### Searching crystals that contain aluminium for a given elastic constant C44

Among 11 crystals that contain aluminium we look for a crystal whose elastic constant C44 is 20 GPa to within 4 GPa. Each candidate is calculated separately with PET-OMat-S, using UPET. For each candidate, the table lists the volume per atom obtained in earlier calculations.

```
candidate,structure,volume per atom (Å³)
Al4Co2RhRu,I4/mmm,12.594
AlCoPt,P3m1,13.584
Mn4Al5Ni,P4/mmm,13.006
AlPt,P2_13,14.826
AlNi2Ag,Heusler,13.097
Al2Ga2InP5,I-4m2,21.904
Al2CoRu,P4/mmm,12.655
TiAl2GaSb2As2,P-4m2,27.175
Al4NiRhRu2,R-3m,13.124
ZnAlSbTe,R3m,29.898
HfTaAlC,P-3m1,15.570
```

For crystals that contain aluminium, earlier results suggest that a larger volume per atom usually comes with a lower elastic constant C44, so the choice follows that trend.

The first candidate is AlPt. Its elastic constant C44 comes out as 71 GPa.

The last value is too high. Choosing a larger volume per atom leads to Al2Ga2InP5, with a volume per atom of 21.904 Å³, which gives 56 GPa.

A candidate with a larger volume per atom should bring the value down. The next one is TiAl2GaSb2As2, whose volume per atom is 27.175 Å³, and it gives 20 GPa.

The search ends here after three runs: this crystal meets the target.